The task is to find the biaxial strain in the (0001) plane at which SiC (R3m) has a volume per atom of 10.221 Å³, within 0.030 Å³. Calculations with PBEsol in VASP provide the answer. For this task, you pick your runs from -1.6, -0.8, 0, +0.8 and +1.6 % and from nothing else.

The first run, at 0 %, gives 10.351 Å³.
The current value is too high. From physics we know that stretching a crystal usually gives it more volume, so −0.8 % is the sensible next choice. It yields 10.204 Å³.
This lies within the tolerance, so the search stops.
The interpolated setting for exactly 10.221 Å³ is about −0.707 %.